Finding a target minimum direct gap among crystals that contain titanium

Goal: a minimum direct gap of 3.417 eV, to within 0.100 eV. The candidates are 12 crystals that contain titanium. PBEsol calculations in VASP 6.6.1 are run for one at a time.

Earlier calculations give the formation energy of each candidate. The table lists them.

```
candidate,structure,formation energy (eV/atom)
TiNF,half-Heusler,-1.93
SrTiSnPbO6,P4mm,-2.36
Zr2HfTiO8,P-42m,-3.47
CaTi2SnO6,Fm-3m,-2.76
TiIrSb,half-Heusler,-0.81
ZrTiSn2O6,I4mm,-2.45
Zr3TiO8,R-3m,-3.36
NaLiTiMoO6,R3,-2.42
TiCdAs2,R3m,-0.12
TiNiO3,R3c,-2.18
TiIrAs,half-Heusler,-0.84
Na2TiO3,C2/c,-2.49
```

The choice is guided by earlier results. In crystals that contain titanium, a higher formation energy mostly comes with a smaller minimum direct gap. The first candidate is TiNiO3. Its minimum direct gap comes out at 1.012 eV. Below target, so the search turns to a lower formation energy. Zr2HfTiO8 has -3.47 eV/atom and gives 3.408 eV. That is close enough to 3.417 eV. The search ends after two runs.